Identification of a crystal with a specified mean nearest-neighbour distance among crystals of space group I-4m2 that contain phosphorus

PBE+D3(BJ) calculations in GPAW are used to identify, among 8 crystals of space group I-4m2 that contain phosphorus, a crystal whose mean nearest-neighbour distance equals 2.456 Å within 0.007 Å. One candidate is calculated at a time.

For every candidate, the mean atomic mass is already available and is listed below.

| candidate | mean atomic mass (u) |
|---|---|
| In3SbP2 | 88.03 |
| Al3AsP2 | 36.30 |
| In3As2P | 87.55 |
| Ga3As2P | 65.00 |
| Al3As2P | 43.63 |
| In3AsP2 | 80.22 |
| Al2GaAs2P | 50.75 |
| Ga3BiP2 | 80.02 |

Candidates are selected on the basis that, for crystals of space group I-4m2 that contain phosphorus, earlier results mostly link a higher mean atomic mass with a larger mean nearest-neighbour distance.

In3AsP2 is calculated first and gives 2.568 Å. Since this result is too high, a crystal with a lower mean atomic mass is selected next: Al2GaAs2P, with 50.75 u, which gives 2.417 Å. As the result is too low, Ga3As2P is calculated next, its mean atomic mass of 65.00 u being higher. It yields 2.428 Å. The result lies below the target, and the next candidate is therefore Ga3BiP2, whose mean atomic mass is higher at 80.02 u. A value of 2.461 Å is obtained. With this value, the target of 2.456 Å is reached, and this crystal was taken as the answer after four runs.